# Search among crystals that contain yttrium for a given mean nearest-neighbour distance

The aim was to find which of 12 crystals that contain yttrium had a mean nearest-neighbour distance of 2.0443 Å, within 0.0400 Å. The mean nearest-neighbour distance was calculated with PBEsol in ABINIT 10.8.3, one candidate at a time. The known values of mean atomic mass for the candidates were:

```
candidate  structure  mean atomic mass (u)
LiYZnP2         Pmmm                    45
YAlO3            R3m                    33
YAlO3           P3m1                    33
KYS2            R-3m                    48
YBi        rock salt                   149
Y2In3N5         Immm                    59
YTaO4           P2_1                    56
Ba2YTaF12       C222                    48
Y2HfTiO7          Cm                    47
YInCu2       Heusler                    83
LuYAl2O6       Fm-3m                    41
Cs2YAgCl6      Fm-3m                    68
```

Since earlier results for crystals that contain yttrium had mostly paired a higher mean atomic mass with a larger mean nearest-neighbour distance, this relation was used to pick the next candidate.

1. The search started with Y2HfTiO7, for which the result was 1.9369 Å.
2. This was too low, so a crystal with a higher mean atomic mass came next: YTaO4, with 56 u. It gave 2.0286 Å.

With this result, the crystal that had been sought was found after two runs.